Here is the search for a change in volume per atom of 1.50 %, within 0.20 %, among 14 point defects in crystals that contain cadmium. Each candidate was calculated in turn with PBEsol in the unnamed plane-wave code.

The table below collects the distance to the site's neighbours of the candidates from earlier calculations.

| candidate | crystal structure | defect | mean distance to neighbours (Å) |
|---|---|---|---|
| Cd3SeS2 | P-3m1 | N-doped, cell of 24 atoms | 2.39 |
| InCdSbS | R3m | Ag-doped, cell of 28 atoms | 2.63 |
| CdGeAs2 | I-42d | Te-doped, cell of 32 atoms | 2.77 |
| CdCuAgSiTe4 | I-4 | Bi-doped, cell of 40 atoms | 2.95 |
| CdCu2GeS4 | Pmn2_1 | Bi-doped, cell of 32 atoms | 2.62 |
| Ti2MnCdO6 | Pc | Al-doped, cell of 40 atoms | 2.23 |
| CdCuAgSiS4 | I-4 | Cl-doped, cell of 32 atoms | 2.84 |
| CdSiAs2 | I-42d | Ga-doped, cell of 40 atoms | 2.52 |
| Cd6Se5S | R3 | Mg-doped, cell of 24 atoms | 2.57 |
| CdNi2O4 | I4_1/a | Li-doped, cell of 28 atoms | 2.03 |
| ZnCd3SeS3 | Ima2 | Au-doped, cell of 32 atoms | 2.48 |
| GaCdSbS | R3m | Ge-doped, cell of 28 atoms | 2.58 |
| CdO | rock salt | 3.7% As | 2.56 |
| KCdSb | P4/nmm | Ge-doped, cell of 24 atoms | 2.79 |

Among point defects in crystals that contain cadmium, a larger distance to the site's neighbours has mostly gone with a larger change in volume per atom in earlier results. That steered which candidate I picked next.

1. First up was CdO with 3.7% As, with a result of 2.54 %.
2. To bring the value down, I chose N-doped Cd3SeS2, with a smaller distance to the site's neighbours of 2.39 Å, and it gave -2.52 %.
3. A straight line through the last two results puts the target at a distance to the site's neighbours of about 2.53 Å. Of the candidates left, Ga-doped CdSiAs2 comes nearest (2.52 Å), and it gave -0.08 %.

The search has come to an end without a match. Going by the results so far and the rule that guided the search, the crystal we want should have a distance to the site's neighbours between 2.52 Å and 2.56 Å, but none of the untried candidates falls in that range. The closest I got was CdO with 3.7% As, at 2.54 %.